For Cu2HgGeS4 (I-42m), we look for the share of S replaced by Te that brings the formation energy to -0.30 eV/atom, allowing a tolerance of 0.01 eV/atom. Each run is a calculation with r2SCAN in VASP. It is worth stating the constraint explicitly: the only settings available for runs are 0, 25, 50, 75 and 100 %.

At 75 %, the starting point, the result is -0.19 eV/atom. The result lies above the target, and one run alone does not tell us the direction. At 50 % we get -0.22 eV/atom. That moved toward the target without reaching it. The next run is further on, at 25 %, and gives -0.30 eV/atom. With this the target of -0.30 eV/atom is reached within the tolerance, and the search ends after three runs.